Target effective hole mass for H3C3S (P2_1/c) through adjustment of the pressure

The question here is at which pressure the effective hole mass of H3C3S (P2_1/c) reaches 0.724 mₑ, within 0.020 mₑ. We answer it with TASK calculations in VASP. We took the structures as relaxed with r2SCAN+D3(BJ) and did not relax them again. Keep in mind that calculations can be run only at 0, 2, 4, 6 and 8 GPa, so the answer has to be one of these settings.

The first run, at 0 GPa, gives 0.925 mₑ. Because the first run already sat at the end of the range and came out too high, every remaining setting lies on one side of it. We therefore continued with 2 GPa and obtained 0.721 mₑ. Since this is within the tolerance, we stop here. If we interpolate between the runs, the setting for exactly 0.724 mₑ comes out at about 1.97 GPa.